### Screening phosphorus-doped crystals for a given change in volume per atom

The aim is to find, among 9 phosphorus-doped crystals, one whose change in volume per atom equals 4.46 % within 0.20 %. Candidates are calculated one at a time with MACE-MPA-0, using MACE 0.3.16.

Earlier calculations provide the distance to the site's neighbours of each candidate, listed as follows.

| candidate | crystal structure | defect | mean distance to neighbours (Å) |
|---|---|---|---|
| Ti6CN5 | C2/m | P-doped, cell of 24 atoms | 2.286 |
| Mg3N2 | P6_3/mmc | P-doped, cell of 70 atoms | 2.478 |
| Ba2TiNbO6 | P4/mmm | P-doped, cell of 40 atoms | 2.294 |
| SiGe3 | R3m | P-doped, cell of 28 atoms | 2.415 |
| InAs | zinc blende | P-doped, cell of 32 atoms | 2.599 |
| Sc3InO | Pm-3m | P-doped, cell of 35 atoms | 2.414 |
| PbS | I4/mmm | P-doped, −0.5% biaxial strain in the (001) plane, cell of 32 atoms | 2.921 |
| YAs | rock salt | P-doped, cell of 32 atoms | 2.882 |
| Si7Ge3Sn2 | P3m1 | P-doped, cell of 36 atoms | 2.482 |

Earlier results for phosphorus-doped crystals link a larger distance to the site's neighbours to a smaller change in volume per atom in most cases, and the candidates are chosen accordingly.

The first candidate is P-doped SiGe3, with a calculated change in volume per atom of −0.66 %. To raise the result, we select P-doped Ti6CN5, with a smaller distance to the site's neighbours of 2.286 Å. Its value is 4.40 %. This crystal is therefore the one sought, found after two runs.